**Zn3Ni3Sn2 (Pmm2): strain along [001] under uniaxial stress required for a target transverse strain**

For Zn3Ni3Sn2 (Pmm2), the strain along [001] under uniaxial stress giving a transverse strain of 0.9 % within 0.1 % is located with MACE-MPA-0 calculations in MACE. Runs exist for -2, -1, +1 and +2 % and for no other setting.

A first run at +1 % gives -0.4 %. -1 % is chosen next because the value is too low and a crystal that is stretched in one direction usually shrinks across it. It gives 0.4 %. A straight line through the last two runs reaches the target at about -2.2 %. The nearest available setting, -2 %, gives 0.9 %. The target of 0.9 % is thus met within tolerance, after three runs.